This search looks for the strain along the line at right angles to a shortest lattice vector under uniaxial stress at which the ionisation energy of GaS (single layer) equals 6.18 eV, with a tolerance of 0.01 eV. The calculations are done with PBE in VASP 6.6.1. No setting other than 0, +1.5, +3 and +6 % is available for a run.

The first run, at +6 %, gives 6.10 eV. A value too low at the extreme setting leaves settings on one side only. Of these, +1.5 % comes next. Its result is 6.19 eV. With the target at 6.18 eV, the result falls within the tolerance. The search therefore stops. For exactly 6.18 eV, interpolation between the runs suggests a setting of about +2.00 %.